For Si2Ge4SnPb (I-4), we look for the biaxial strain in the (001) plane that brings the density to 5.608 g/cm³, within 0.010 g/cm³. Each run uses r2SCAN in GPAW 26.7.0. Here the calculations cover -2, -1, 0, +1 and +2 % and no other settings.

Our first try is at 0 %, and it comes out at 5.540 g/cm³. Right now we are too low. Here the physics helps: stretching a crystal usually lowers its density. That points us to −1 %, which gives 5.607 g/cm³. We now hit 5.608 g/cm³ within the tolerance, which finishes the search after two runs.